### Finding the strain along [001] under uniaxial stress at which ZnNiCu2 (P4/mmm) reaches a target volume per atom

We want a volume per atom of 11.551 Å³ for ZnNiCu2 (P4/mmm), within 0.008 Å³. The setting to change is the strain along [001] under uniaxial stress. All runs are r2SCAN calculations in the unnamed plane-wave code. We can only run the calculation at -3, -1.5, 0, +1.5 and +3 %. No other settings are available.

We begin with −1.5 % and obtain 11.467 Å³. With the value too low, and knowing that stretching a crystal usually gives it more volume, we choose +1.5 %. This run gives 11.554 Å³.

It is within the tolerance. So two runs were enough to reach the target. To hit 11.551 Å³ exactly, the setting would be about +1.40 %, interpolated between the runs.